For ReWSe2S2 (Pm), which share of Se replaced by Te brings the formation energy to −0.33 eV/atom, within 0.01 eV/atom? We calculate it with PBE+D3(BJ), using VASP 6.6.1. Only 0, 25, 50, 75 and 100 % are possible settings for a run here.

Starting from 0 %, we obtain −0.50 eV/atom. The first run used a setting at the end of the range. Its result was too low. Only settings on one side remain. The next run uses 25 %. It gives −0.44 eV/atom. Drawing a line through the last two points puts the target near 71 %. We take 75 %, the closest option, and get −0.34 eV/atom. This is close enough to −0.33 eV/atom, within the tolerance. The search ends after three runs.

The table below lists every run described above, in the order they were made.

```
share replaced (%)  formation energy (eV/atom)
0                                        −0.50
25                                       −0.44
75                                       −0.34
```